The question addressed here is at which biaxial strain in the (100) plane the density of Zr4Hf3N7 (C2/m) reaches 9.588 g/cm³, within 0.020 g/cm³, and it is answered by PET-OMat-S calculations in UPET. Calculations are available only at 0, +1, +2 and +3 %, so the answer can be given only in terms of these settings.

At 0 %, the initial run produces 9.926 g/cm³.

The value obtained so far is too high, and since stretching a crystal usually lowers its density, the next run was placed at +2 %, which gave 9.698 g/cm³.

A linear estimate from the two latest runs gives about +3.0 % for the target, and the nearest available setting, +3 %, produces 9.581 g/cm³.

No further calculation is required, as this result already lies within the tolerance.

All of the calculations mentioned in this section are gathered in the following table, which preserves the order in which they were made.

| strain (%) | density (g/cm³) |
|---|---|
| 0 | 9.926 |
| 2 | 9.698 |
| 3 | 9.581 |